## Setting the volume per atom of SnPb2S3 (I4/mmm) by adjusting the strain along [001] under uniaxial stress

Using PBE as run in VASP 6.6.1, calculations are performed for SnPb2S3 (I4/mmm) at several values of the strain along [001] under uniaxial stress until its volume per atom lies within 0.03 Å³ of 26.30 Å³. For this question, the available settings are -1.5, -0.75, 0, +0.75 and +1.5 %. Runs at any setting in between cannot be made.

The first calculation, at 0 %, gives 26.45 Å³. Stretching a crystal usually gives it more volume, as is known from physics. With the current value too high, this fixes the side on which the next setting lies, and -1.5 % was therefore run. Its result was 26.14 Å³. The last two runs define a straight line that crosses the target at about -0.73 %. Of the available settings, -0.75 % is closest, and it yields 26.30 Å³. This is within the tolerance, and the search ends here after three runs.

The following table gathers the runs described above and gives them in the order in which they were done.

\begin{tabular}{lr}
\hline
strain (\%) & volume per atom (Å³) \\
\hline
0 & 26.45 \\
-1.5 & 26.14 \\
-0.75 & 26.30 \\
\hline
\end{tabular}